At which pressure does the lattice parameter c of NaLiB2O4 (I-4) come to 19.1153 Å, within 0.0200 Å? We run PBE calculations in VASP to find out. At present the workflow accepts just the settings 0, 1.5, 3, 4.5 and 6 GPa.

At 3 GPa, the first calculation yields 19.2757 Å.

The result so far is too high. Since pressure usually shortens the lattice parameters, the search moves to 6 GPa, which gives 19.1025 Å.

That meets the tolerance, and the search for 19.1153 Å ends here.